### Nb3CS2 (P-3m1): solving for the pressure at a wanted change in volume per atom

Question: at what pressure does the change in volume per atom of Nb3CS2 (P-3m1) reach -2.883 %, within 0.200 %? I answered this with PBEsol calculations in VASP. There are no runs outside 3, 6, 9 and 12 GPa, so intermediate settings cannot be checked.

Starting at 12 GPa gives -5.298 %. Too low at the extreme setting means the remaining settings are all on one side. The next run uses 9 GPa and returns -4.132 %. Fitting a line through the last two results puts the target near 5.8 GPa. I ran the nearest setting, 6 GPa: -2.878 %. That is close enough to -2.883 % to be within the tolerance, so no further runs are needed.

All runs described above, in the order they were made:

```
pressure (GPa)  change in volume (%)
12                            -5.298
9                             -4.132
6                             -2.878
```